# Finding the share of N replaced by S at which TaNbN2 (P-3m1) reaches a target density of states near the Fermi level

The question here is at which share of N replaced by S the density of states near the Fermi level of TaNbN2 (P-3m1) reaches 0.326 states/eV per atom, within 0.007 states/eV per atom. Calculations with r2SCAN in VASP are used to answer it. Within this work, runs are possible at 0, 5.56, 12.5 and 25 % and at no other settings.

First, 0 % is tried, giving 0.275 states/eV per atom. Because the opening run already used the outermost setting and came out too low, the search could move in one direction only. The next run used 12.5 %, with the result 0.329 states/eV per atom. This is within the tolerance, so the search ends here. Interpolating between the runs gives about 11.81 % as the setting for exactly 0.326 states/eV per atom.